Calculations with PBEsol+DMFT in w2dynamics, one candidate at a time, look for a maximum lasting d-shell moment of 0.86 μB within 0.10 μB among 9 crystals that contain oxygen. Geometries come from a relaxation with r2SCAN. The calculations assume a paramagnet at 600 K.

Earlier calculations give the maximum instantaneous d-shell moment of each candidate:

| candidate | max. instantaneous moment of a d shell (μB) |
|---|---|
| LuCuO3 (cubic perovskite) | 0.953 |
| Ti2FeNiO6 (R3) | 3.834 |
| MoO2 (rutile) | 2.127 |
| Ti2O3 (R-3c) | 1.330 |
| Ti6NO2 (P-31m) | 1.581 |
| TiZn2SnO6 (R3) | 1.160 |
| Ti4O (Pm-3m) | 1.692 |
| LaCuO3 (cubic perovskite) | 0.939 |
| MgFeO2 (P4/mmm) | 3.858 |

Among crystals that contain oxygen, those with a larger maximum instantaneous d-shell moment have mostly had a larger maximum lasting d-shell moment in earlier results, which guides the search.

1. Starting with MgFeO2: maximum lasting d-shell moment 3.84 μB.
2. The value is above the target, so the next candidate has a smaller maximum instantaneous d-shell moment. This is Ti4O (1.692 μB), which gives 0.20 μB.
3. A straight line through the last two results gives a maximum instantaneous d-shell moment of about 2.085 μB. The nearest candidate left, MoO2 with 2.127 μB, gives 1.64 μB.

Search ended without a match after three runs. The results so far and the search rule place the wanted maximum instantaneous d-shell moment between 1.692 μB and 2.127 μB, but no untried candidate falls in that range. Closest result: Ti4O, with 0.20 μB.